# Ionisation energy of SiC (zinc blende) as a function of thickness of a hydrogen-capped film with (110) faces

The aim is to set the thickness of a hydrogen-capped film with (110) faces so that SiC (zinc blende) reaches an ionisation energy of 5.055 eV, to within 0.002 eV. Calculations with PBE in ABINIT are used for this. Runs are only possible at 6.2, 10.8, 15.5 and 20.1 Å.

Run one, at 10.8 Å, returns 5.074 eV.

That is too high. A second point is needed to see the trend. At 15.5 Å the value is 5.056 eV.

The result falls within the tolerance. No further runs are needed.